At which share of Sn replaced by Hf does the mean nearest-neighbour distance of Sn4Se3S5 (Cm) come to 2.619 Å, within 0.002 Å? PBE+D3(BJ) calculations in GPAW were used to find out. No runs could be made outside the settings 0, 25, 50, 75 and 100 %.

Run one was done at 75 % and gave 2.576 Å. Too low. A further run at 25 % was made to establish the direction and returned 2.596 Å. The step had not gone far enough. Going on to 0 % gave 2.620 Å. This was within the tolerance, and the search ended after three runs. An interpolation between the runs put exactly 2.619 Å at approximately 1.0 %.